### Adjusting the strain along [001] under uniaxial stress to set the Fermi velocity of TiRu (CsCl type)

This section describes a search: at which strain along [001] under uniaxial stress does the Fermi velocity of TiRu (CsCl type) come to 6.44 ×10⁵ m/s, within 0.01 ×10⁵ m/s? The calculations were done with PBEsol, using VASP. Only the settings 0, +1, +2 and +3 % can be computed, and the search is restricted to these values.

The first run, at +1 %, gives 6.60 ×10⁵ m/s.
Since the result is too high and the direction is not yet known, a second run follows at +2 %, giving 6.53 ×10⁵ m/s.
A straight line through the last two runs reaches the target at about +3.3 %. The nearest available setting is +3 %, which gives 6.45 ×10⁵ m/s.
This is within the tolerance, so the search ends here.